We have 11 films with (010) faces and want the one whose ionisation energy is 5.02 eV, give or take 0.10 eV. Each candidate is calculated separately with PBEsol in VASP. Previous calculations have already provided the mean nearest-neighbour distance of all candidates, as shown here:

| candidate | crystal structure | film | mean nearest-neighbour distance (Å) |
|---|---|---|---|
| Al2BAs3(010) | Imm2 | 17.1 Å | 2.2212 |
| BiSbTe2S(010) | Pm | 10.5 Å | 2.7179 |
| Al2In3As4N(010) | R3m | 8.1 Å | 2.3808 |
| Ga3AsPN(010) | Cm | 3.7 Å | 2.0210 |
| SnSiO4(010) | P2_1/c | 4.6 Å | 1.7671 |
| Al3Ga3Sb2As3P(010) | Cm | 12.3 Å | 2.4449 |
| Au2S3(010) | Fdd2 | 3.5 Å | 2.1808 |
| Al3InAs4(010) | Cm | 10.2 Å | 2.4647 |
| HfTiO4(010) | Pc | 4.7 Å | 1.8541 |
| NaLiAl2O4(010) | C2/m | 5.7 Å | 1.8611 |
| ZrO2(010) | Pnma | 5.1 Å | 2.0041 |

Among films with (010) faces, a larger mean nearest-neighbour distance has mostly gone together with a lower ionisation energy in earlier results, and we can use that to pick candidates. The first candidate is ZrO2(010), and its ionisation energy comes out at 5.79 eV. The result is above the target, so I moved to a crystal with a larger mean nearest-neighbour distance, namely Au2S3(010) (2.1808 Å). That gives 5.35 eV. A straight line through the last two results puts the target at a mean nearest-neighbour distance of about 2.3133 Å. Of the remaining candidates, Al2In3As4N(010) comes nearest (2.3808 Å), and it gives 5.18 eV. The linear estimate through the last two runs is a mean nearest-neighbour distance near 2.5690 Å. The best match left is Al3InAs4(010), with 2.4647 Å, giving 5.31 eV. So Al3InAs4(010) didn't follow the trend. Its result is further off, and the mean nearest-neighbour distance is evidently not all that counts. To bring the value down, the next candidate needs a larger mean nearest-neighbour distance. That is BiSbTe2S(010), with 2.7179 Å, which gives 4.94 eV. So this crystal is the one, found after five runs.